The pressure is sought at which the lattice parameter a of RbIn2AgBr8 (P-1) comes to 6.78 Å, within 0.01 Å. The lattice parameter a is calculated with PBEsol in VASP 6.6.1. The admissible settings are 0, 1, 2 and 4 GPa, and no others.

The first run is at 0 GPa and gives 6.82 Å. It is known that pressure usually shortens the lattice parameters. With the value too high, the search moves to 2 GPa, which gives 6.73 Å. By a straight line through the last two points, the target lies at about 0.9 GPa. Next run at 1 GPa, the nearest possible setting, gives 6.78 Å. The target is 6.78 Å, and this result is within the tolerance. Total: three runs.